**Finding the thickness of a film with (10-10) faces that gives MgTe (NiAs type) a chosen band gap**

Here the task is to find the thickness of a film with (10-10) faces that brings the band gap of MgTe (NiAs type) to 2.205 eV, with a tolerance of 0.020 eV. The runs are done with HSEsol in VASP. These values rest on structures that had already been relaxed, using PBE rather than the present method. Keep in mind that the only settings I am able to compute are 7.3, 11, 14.7 and 18.3 Å.

The first run, at 18.3 Å, gives 1.774 eV. Since the first run sat at the edge of the range and fell short, I can only move in one direction. I take 11 Å and obtain 2.061 eV. I have not gone far enough yet, although the direction is right. At 7.3 Å I get 2.192 eV. This is near enough to 2.205 eV, and the search is finished.